### Which of the crystals of space group R3 had the effective electron mass we wanted

We had 13 crystals of space group R3 and wanted one with an effective electron mass of 0.19 mₑ, give or take 0.02 mₑ. Each candidate took its own LDA calculation in VASP, one after the other. Before any of this, the crystal structures had been relaxed with PBEsol. The table below gave the band gap for every candidate, taken from earlier calculations.

| candidate | band gap (eV) |
|---|---|
| MgSc2HfO6 | 4.492 |
| ScGaIn2O6 | 2.420 |
| AlGaIn2O6 | 2.146 |
| Lu2MgHfO6 | 4.466 |
| LuAlIn2O6 | 2.532 |
| AlGa3O6 | 3.348 |
| Na2TaNbO6 | 2.529 |
| Y3AlO6 | 4.524 |
| Mg2SiGeO6 | 4.654 |
| Si3Ge3N8 | 2.927 |
| YAlIn2O6 | 2.527 |
| Ge3Sn3N8 | 0.722 |
| Zn2GeSnO6 | 1.434 |

For crystals of space group R3, earlier results suggested that when the band gap was larger, the effective electron mass was mostly larger too. That steered the choice.

1. The first candidate was Y3AlO6, and its effective electron mass came out as 0.55 mₑ.
2. The value was too high. Next came AlGa3O6, a crystal with a smaller band gap (3.348 eV), and it gave 0.28 mₑ.
3. Joining the last two results with a straight line, we put the target at a band gap of roughly 2.956 eV. We took Si3Ge3N8, the closest one left at 2.927 eV, and got 0.37 mₑ.
4. Against the rule, Si3Ge3N8 ended up further from the target, a reminder that band gap was not everything. We carried on. To bring the value down, the next pick had a smaller band gap. It was Na2TaNbO6, whose band gap was 2.529 eV, and the result was 0.59 mₑ.
5. Na2TaNbO6 broke the rule of thumb and moved away from the target, so more than band gap was at play. The search went on. With the result above the target, we chose AlGaIn2O6, which had a smaller band gap at 2.146 eV, and got 0.23 mₑ.
6. To bring the value down, the next pick had a smaller band gap. It was Zn2GeSnO6, whose band gap was 1.434 eV, and the result was 0.20 mₑ.

That result met the target, and we were done after six runs.